Which biaxial strain in the (110) plane gives AlPd (CsCl type) a volume per atom of 14.32 Å³, to within 0.01 Å³? This is determined by calculations with MACE-MPA-0 in MACE 0.3.16. Calculations are limited to -1, -0.5, 0, +0.5 and +1 %.

At 0 %, the result is 14.35 Å³.

The result so far is too high, and stretching a crystal usually gives it more volume. This points to -1 %. Result: 14.20 Å³.

With the target between the values at -1 % and 0 %, the next setting is -0.5 %, which lies between the two. The result is 14.28 Å³.

Result: no setting within tolerance. Best available is 0 % at 14.35 Å³. The target of 14.32 Å³ falls between -0.5 % and 0 %, and a linear fit between them gives about -0.21 %.